**Finding the pressure at which TiRu (CsCl type) reaches a chosen Fermi velocity**

The aim here is to find the pressure at which the Fermi velocity of TiRu (CsCl type) reaches 6.986 ×10⁵ m/s, within 0.020 ×10⁵ m/s. This is done with calculations using PBEsol in Quantum ESPRESSO. It should be kept in mind that runs are possible only at 0, 3, 6 and 9 GPa.

Starting at 0 GPa, the calculated value is 6.651 ×10⁵ m/s. Since the first result was too low and it came from the setting at the very end of the range, the search had to move in the only direction left. This led to 6 GPa, which gave 6.875 ×10⁵ m/s. A linear estimate from the last two runs gives about 9.0 GPa. The next run is therefore made at 9 GPa, the nearest available setting, and gives 6.978 ×10⁵ m/s. With this value inside the tolerance, the search is finished.